# Determination of the strain along [001] under uniaxial stress at which ZrNbPb2O6 (P4/mmm) attains a target mean nearest-neighbour distance

Calculations with MACE-MPA-0 in MACE 0.3.16 were used to find the strain along [001] under uniaxial stress that brings the mean nearest-neighbour distance of ZrNbPb2O6 (P4/mmm) to 2.2248 Å within 0.0006 Å. Within this data set, the setting takes the values -2.25, -1.5, -0.75 and 0 % only.

At 0 %, the first calculation yields 2.2313 Å. Because stretching a crystal usually moves its atoms apart and the present value is too high, setting -1.5 % was taken next. It gave 2.2245 Å. This value lies within the tolerance of the target, and the search stops here. An interpolation between the runs gives about -1.434 % as the setting for exactly 2.2248 Å.